## Finding the share of In replaced by B at which InAs (zinc blende) reaches a given lattice parameter a

I looked for the share of In replaced by B at which the lattice parameter a of InAs (zinc blende) comes to 6.04 Å, within 0.01 Å, using r2SCANh in the unnamed plane-wave code. Runs are possible only at 0, 3.7, 6.25 and 12.5 %.

At 12.5 %, the first run gives 5.93 Å. With the first run at the limit of the range giving a value that was too low, every remaining setting lies on one side of it. Next in line was 6.25 %, which gave 6.00 Å.

The last two runs give a linear estimate of about 2.7 %. The next run is at 3.7 %, the nearest setting, and gives 6.04 Å. This meets the target of 6.04 Å within the tolerance, and the search stops after three runs.